We searched 11 crystals of space group Cm for one with a maximum zone-centre phonon frequency without LO shift of 327.80 cm⁻¹, within 10.00 cm⁻¹, computing the maximum zone-centre phonon frequency without LO shift of each candidate in turn with PET-OMAD-S in UPET 0.3.1.

The bulk modulus of every candidate is available from earlier calculations and is collected here.

| candidate | bulk modulus (GPa) |
|---|---|
| GaIn3Te3Se | 46 |
| Al2GaIn3As3P3 | 65 |
| Ga7As3P4 | 72 |
| In6AsP5 | 63 |
| Al5InP6 | 79 |
| Al5As3P2 | 74 |
| AlGa4As2P3 | 73 |
| Zn6Se5S | 64 |
| TaW2Si3 | 215 |
| BeCd4Te3Se2 | 47 |
| Ge3SnSe4 | 46 |

In earlier results for crystals of space group Cm, the maximum zone-centre phonon frequency without LO shift was mostly higher where the bulk modulus was higher. The search uses this as a guide. We started with Al2GaIn3As3P3, which gives 409.05 cm⁻¹. This is too high, so we turned to a crystal with a lower bulk modulus: GaIn3Te3Se, whose bulk modulus is 46 GPa, gives 134.94 cm⁻¹. A linear estimate from the last two results points to a bulk modulus of about 59 GPa. Among those left, In6AsP5 (63 GPa) is closest, with a result of 328.95 cm⁻¹. With this the target of 327.80 cm⁻¹ is met within the tolerance, and this crystal is the answer.